Selecting one of the films that contain yttrium by its ionisation energy

Which of 10 films that contain yttrium has an ionisation energy of 4.7 eV, within 0.1 eV? The ionisation energy is calculated for one candidate at a time with PBEsol in GPAW 26.7.0. Earlier calculations provide the band gap of every candidate. The table shows them.

| candidate | crystal structure | film | band gap (eV) |
|---|---|---|---|
| LuYO3(11-20) | P6_3/mmc | 7.3 Å | 2.6 |
| YVO4(101) | I4_1/a | 13.7 Å | 2.9 |
| YOF(0001) | R-3m | 18.8 Å | 4.7 |
| YSc2InN4(100) | I4/mmm | 4.6 Å | 1.2 |
| Y2ScAlO6(11-20) | P-6m2 | 3.5 Å | 3.6 |
| KYF4(11-20) | R-3m | 7.9 Å | 6.5 |
| Y3AlO6(010) | Cm | 5.2 Å | 2.7 |
| Y2ScInN4(110) | P4mm | 7.1 Å | 1.0 |
| Y2SO2(11-20) | P-3m1 | 3.8 Å | 2.7 |
| YAlO3(11-20) | R-3c | 7.9 Å | 4.0 |

For films that contain yttrium, earlier results link band gap and ionisation energy. A larger band gap usually comes with a higher ionisation energy. The next candidate is chosen on this basis.

1. The first calculation, for KYF4(11-20), gives 7.6 eV.
2. This is above the target. A candidate with a smaller band gap is needed, and YVO4(101) (2.9 eV) is chosen. It gives 6.0 eV.
3. That is too high. The next candidate has a smaller band gap. It is YSc2InN4(100), at 1.2 eV, and it gives 3.5 eV.
4. A straight line through the last two results reaches the target at a band gap near 2.0 eV. The closest candidate still left is LuYO3(11-20) (2.6 eV), which gives 4.5 eV.
5. Since this falls short of the target, the search moves to a larger band gap. Y3AlO6(010) has 2.7 eV and gives 4.7 eV.

This crystal is the one sought. No further candidates need checking.